A crystal with a chosen work function among films that contain tin

Finding which of the 15 films that contain tin has a work function of 4.488 eV, within 0.040 eV, meant calculating the candidates one after the other, which I did with PBEsol in VASP.

Each candidate's mean nearest-neighbour distance was already available from earlier calculations, and the table below lists them.

| candidate | crystal structure | film | mean nearest-neighbour distance (Å) |
|---|---|---|---|
| In2AuSn2(010) | Fmm2 | 7.3 Å | 3.02 |
| WSnO4(100) | Cmmm | 13.6 Å | 1.95 |
| NaSnSb(10-10) | P6_3mc | 14.9 Å | 2.97 |
| Rh7Sn2Pb5(10-10) | – | 11 Å, Sn at the surface | 2.69 |
| ZnSnN2(11-20) | P-6m2 | 5.4 Å | 2.05 |
| Ni3Ag2Sn2(001) | C2/m | 5.0 Å | 2.50 |
| AlCu2Sn(10-10) | – | 7 Å, Al at the surface | 2.47 |
| SnP3(10-11) | R-3m | 10.9 Å | 2.33 |
| PtSn2(111) | fluorite | 11.2 Å | 2.75 |
| AgPd2Sn(100) | – | 7 Å, Pd at the surface | 2.76 |
| Ti3Sn(001) | Cmcm | 7.0 Å | 2.78 |
| Ti2HgSn(110) | – | 7 Å, Hg at the surface | 2.84 |
| Y2AlSi2Sn(010) | C2/m | 6.2 Å | 2.74 |
| RuSn2(101) | I4/mcm | 10.6 Å | 2.70 |
| Rb2BaZn6Sn6(100) | – | 7 Å, Rb at the surface | 2.88 |

Since earlier results for films that contain tin show that a larger mean nearest-neighbour distance mostly comes with a smaller work function, I let this guide the choice.

My first choice was Rh7Sn2Pb5(10-10), and its work function turned out to be 4.347 eV.

Since the result was below the target, I moved to Ni3Ag2Sn2(001), with a smaller mean nearest-neighbour distance of 2.50 Å, and got 4.478 eV.

That makes this crystal the one being looked for, and the search stops here.